**Progress on a search of crystals of space group Cm that contain nitrogen by bulk modulus**

The question is which of 16 crystals of space group Cm that contain nitrogen has a bulk modulus of 58.74 GPa, within 10.00 GPa. We calculate the bulk modulus with PBEsol in the unnamed code, one candidate at a time. Previous calculations supply the formation energy of each candidate. They are summarised in the following table.

\begin{tabular}{lr}
\hline
candidate & formation energy (eV/atom) \\
\hline
Sc2AlIn3N6 & -0.764 \\
YSc2AlN4 & -1.691 \\
Ti3NbCN3 & -1.552 \\
GaInN2 & -0.239 \\
AlGa3P2N2 & -0.409 \\
CuAg2Se2C3SN3 & 0.320 \\
Al4GaInN6 & -1.044 \\
Sc2AlGaN4 & -1.329 \\
Ga3BSb3N & 0.151 \\
Sc2AlIn2N5 & -0.928 \\
Sc3Al2InN6 & -1.356 \\
Zr3HfTi2N6 & -1.878 \\
Sc2AlInN4 & -1.224 \\
AlGa3PN3 & -0.511 \\
B6AsN5 & -0.653 \\
NbW2CN2 & -0.668 \\
\hline
\end{tabular}

For crystals of space group Cm that contain nitrogen, previous results suggest that the formation energy and the bulk modulus tend to move in opposite directions: a higher formation energy mostly means a lower bulk modulus. The search makes use of this.

For the first candidate, AlGa3PN3, the result is 147.81 GPa. Too high. We therefore moved to a higher formation energy and took Ga3BSb3N, with 0.151 eV/atom. It yields 56.36 GPa. That matches the target of 58.74 GPa within the tolerance, and the search ends after two runs.